Which of 12 crystals that contain arsenic has a transverse speed of sound of 2.660 km/s, within 0.050 km/s? To answer this, I calculated the transverse speed of sound of one candidate after another with PBE in VASP. The following table lists the mean atomic mass of each candidate, which was known before the search.

```
candidate	mean atomic mass (u)
Al4AsP3 (P-4m2)	34
AlSnAsSe (P4/mmm)	75
LaAs (rock salt)	107
Al2SbAs (R3m)	63
Al4As3P (I-42m)	45
Al2AsP (P2_1/m)	40
Al3GaSb3As (R3m)	74
YAs (rock salt)	82
In6AsP5 (C222)	77
Na2PdAs2 (Cmcm)	60
Ga4SbAsP2 (P-42m)	67
Al5GaAs5P (Pmm2)	51
```

Earlier results for crystals that contain arsenic show that those with a higher mean atomic mass mostly have a lower transverse speed of sound. I used this to guide the choice of the next candidate.

For the first candidate, Al4AsP3, the calculation gives 4.122 km/s. The value is above the target. Moving to a higher mean atomic mass, I calculated AlSnAsSe, whose mean atomic mass is 75 u, and found 2.596 km/s. A linear estimate from the last two points gives a mean atomic mass of about 73 u, so I chose Al3GaSb3As, whose mean atomic mass of 74 u is the nearest among the remaining candidates. This gives 2.660 km/s. That is within the tolerance of the target, and I stopped the search at this crystal.